**Finding a target density among crystals of space group Im-3m**

This search looked among 12 crystals of space group Im-3m for one with a density of 6.53 g/cm³, within 0.20 g/cm³. Candidates were calculated one after another using PBE in VASP 6.6.1. Known values of mean atomic mass for the candidates are listed below.

| candidate | mean atomic mass (u) |
|---|---|
| Ca4Au | 71.46 |
| Si4Cl | 29.56 |
| Bi3F | 161.48 |
| Sn4H | 95.17 |
| Sm3Ta | 158.01 |
| ZnCl4 | 41.44 |
| Ni3O | 48.02 |
| Be3Te4 | 76.78 |
| Sc3Ge5 | 62.25 |
| Ti4W | 75.06 |
| Cd | 112.41 |
| Zr4Ag | 94.55 |

For crystals of space group Im-3m, earlier results indicated that the density is mostly higher where the mean atomic mass is higher. This was used to pick candidates. The search started from Sc3Ge5, which gave 5.44 g/cm³. To raise the value, a higher mean atomic mass was needed. Be3Te4, with a mean atomic mass of 76.78 u, came next and gave 5.95 g/cm³. The straight line through the two latest results met the target at a mean atomic mass of about 93.30 u, and Zr4Ag, at 94.55 u, was the nearest candidate left. It gave 5.99 g/cm³. Since the value was too low, Cd was calculated next, as its mean atomic mass of 112.41 u was higher. The result was 6.38 g/cm³. With this, the crystal matching 6.53 g/cm³ had been found, after four runs.